### Locating a target change in volume per atom among arsenic-doped crystals

The question is which of 9 arsenic-doped crystals has a change in volume per atom of 4.329 %, within 0.200 %. The change in volume per atom is calculated with PBEsol in the unnamed code, one candidate at a time. Earlier calculations give the distance to the site's neighbours of each candidate, as listed in the table below.

```
candidate,crystal structure,defect,mean distance to neighbours (Å)
HfS2,I4_1/amd,"As-doped, cell of 24 atoms",2.682
PtSn3SeS7,R3m,"As-doped, cell of 48 atoms",2.678
Nb3Si,Pm-3n,"As-doped, cell of 32 atoms",2.847
In4CuAg3Te8,P-4,"As-doped, cell of 32 atoms",2.523
ZrSiO4,I4_1/a,"As-doped, cell of 24 atoms",2.243
Pt2Si3,P6_3/mmc,"As-doped, cell of 40 atoms",2.685
LaGaS2O,Pbcm,"As-doped, cell of 40 atoms",2.327
YN,rock salt,"As-doped, cell of 54 atoms",2.618
Ga2Ag2TeS3,C2,"As-doped, cell of 32 atoms",2.464
```

For arsenic-doped crystals, earlier results show that a larger distance to the site's neighbours mostly goes with a smaller change in volume per atom, and this guides the choice.

The search starts with As-doped HfS2, which gives -0.473 %. The result is too low, which points to a smaller distance to the site's neighbours. The next candidate is therefore As-doped LaGaS2O, with a distance to the site's neighbours of 2.327 Å, and it gives 4.248 %. This is the crystal in question, and no further candidates need be examined.